Target: mean nearest-neighbour distance of PbSe (CsCl type) at 3.2148 Å ± 0.0050 Å. Variable: pressure. Method MS-B86bl, program VASP. Runs are available only at 0, 2, 4 and 6 GPa.

First run at 0 GPa gives 3.2571 Å. Because pressure usually brings the atoms closer together, a value that is too high calls for a step toward 4 GPa. Run at 4 GPa: 3.1821 Å. A line through the last two results gives about 2.3 GPa. Nearest setting is 2 GPa, result 3.2170 Å. This is within the tolerance around the target of 3.2148 Å, so the search ends here after three runs.